This study addressed the biaxial strain in the (0001) plane required for a density of 4.442 g/cm³ in Zn3CdSeS3 (P3m1), within 0.010 g/cm³. The density was calculated with Stillinger-Weber using LAMMPS. Only the settings 0, +1.5, +3 and +4.5 % were available for the calculations.

The first run, at 0 %, gave 4.605 g/cm³.

The next step followed from the fact that stretching a crystal usually lowers its density. Given that the value so far was too high, +1.5 % was evaluated and produced 4.521 g/cm³.

A linear estimate based on the last two runs gave about +2.9 %, and the next calculation was made at the nearest setting, +3 %. It gave 4.440 g/cm³.

The target of 4.442 g/cm³ was thus met within the tolerance, and no further runs were made.